Suppose we need LiMg2Pt (Heusler) with a maximum zone-centre phonon frequency without LO shift of 356.88 cm⁻¹, within 0.10 cm⁻¹. Which biaxial strain in the (001) plane achieves this? Calculations with PET-OMAD-S in UPET 0.3.1 will tell. Calculations are available only at the following settings: -1, -0.5, 0, +0.5 and +1 %.

To start, we try +1 %, which gives 356.28 cm⁻¹. Our first choice was an extreme setting, and it produced a value that is too low. Only one side of the range is left to search. Running 0 % gives 357.23 cm⁻¹.

From a linear estimate based on the last two results, the target lies near +0.37 %. At +0.5 %, the closest setting, the result is 356.92 cm⁻¹. We have reached the target of 356.88 cm⁻¹ within the tolerance, so we stop.